This page records a search for the strain along [010] under uniaxial stress that brings the band gap of Si2GeN4 (P2_1/m) to 3.50 eV (tolerance 0.02 eV), using PBE+D3(BJ) in VASP 6.6.1. The crystal structures were relaxed with PBEsol before these calculations. Runs are possible at -2, -1, 0, +1 and +2 % and at no other settings.

First run: 0 %, result 3.70 eV.

The value is above the target. To see which direction lowers it, I ran -1 % next and got 3.79 eV.

By a straight line through the two latest results the target lies at about +2.2 %. At +2 %, the closest available, I get 3.49 eV.

That is close enough to 3.50 eV, so I ended the search here.

All runs mentioned so far, in the order I made them:

| strain (%) | band gap (eV) |
|---|---|
| 0 | 3.70 |
| -1 | 3.79 |
| 2 | 3.49 |